**Finding the strain along [100] under uniaxial stress at which AlClO (Pmmn) reaches a given maximum zone-centre phonon frequency without LO shift**

In this exercise we look for the strain along [100] under uniaxial stress at which AlClO (Pmmn) has a maximum zone-centre phonon frequency without LO shift of 771.0 cm⁻¹, within 0.7 cm⁻¹. The calculations are done with MACE-MPA-0+D3(BJ) in MACE 0.3.16. In this exercise the calculations can be carried out only at the settings -2, -1, 0, +1 and +2 %, so the answer must be chosen from among these values.

A first calculation at 0 % yields 774.5 cm⁻¹. That lies too high, but with only one result we cannot yet tell which way to move. A second run at +2 % gives 781.9 cm⁻¹. A straight line through the last two runs reaches the target at about −0.9 %. The nearest available setting is −1 %, and it gives 771.2 cm⁻¹. That is close enough to 771.0 cm⁻¹ to meet the tolerance, and the search is therefore finished.